# Finding the strain along [1-100] under uniaxial stress for a target Fermi velocity in Al2Cu (CdI2 type)

The task is to find the strain along [1-100] under uniaxial stress that gives Al2Cu (CdI2 type) a Fermi velocity of 10.044 ×10⁵ m/s. The result may differ from the target by 0.007 ×10⁵ m/s. Each run uses PBEsol in VASP 6.6.1. Runs can be carried out at 0, +0.5, +1 and +1.5 % and at no other settings.

At 0 %, the first run gives 10.074 ×10⁵ m/s.

With the starting setting at the edge of what is available and its result above the target, the search can only proceed in one direction. It moves to +0.5 %, where the calculation returns 10.064 ×10⁵ m/s.

By a linear estimate, the target lies at about +1.50 %. We take the nearest available setting, +1.5 %. The result is 9.982 ×10⁵ m/s.

The results at +0.5 % and +1.5 % bracket the target. So +1 %, between these two, is tried next. It gives 10.028 ×10⁵ m/s.

The search ends without a match. The target 10.044 ×10⁵ m/s falls between the results of the neighbouring settings +0.5 % and +1 %. Neither lies within the tolerance. The best of the two is +1 %, at 10.028 ×10⁵ m/s. Interpolating linearly, the target would be reached near +0.78 %.

The table below lists all runs described above, in the order in which they were made.

| strain (%) | mean Fermi velocity (×10⁵ m/s) |
|---|---|
| 0 | 10.074 |
| 0.5 | 10.064 |
| 1.5 | 9.982 |
| 1 | 10.028 |